## Finding the share of Ta replaced by Bi that gives Ta2O5 (Cmmm) a chosen gap between filled and empty levels

This section searches for the share of Ta replaced by Bi that brings the gap between filled and empty levels of Ta2O5 (Cmmm) to 2.2 eV, to within 0.1 eV, using PBEsol calculations in the unnamed code. Runs are possible at 0, 8.33, 12.5 and 25 %, and not at any setting in between.

The first run, at 12.5 %, gives 1.1 eV. This is too low. With only one run, the direction is not yet known, so a second run is made at 25 %. It gives 0.9 eV. Going in the other direction, the next run at 8.33 % gives 1.6 eV. The value moved toward the target without reaching it. Going further, to 0 %, gives 2.2 eV. This meets the target of 2.2 eV within the tolerance, and no further runs are needed.

The following table records each of these runs in sequence, from the first to the last.

\begin{tabular}{lr}
\hline
share replaced (\%) & gap between filled and empty levels (eV) \\
\hline
12.5 & 1.1 \\
25 & 0.9 \\
8.33 & 1.6 \\
0 & 2.2 \\
\hline
\end{tabular}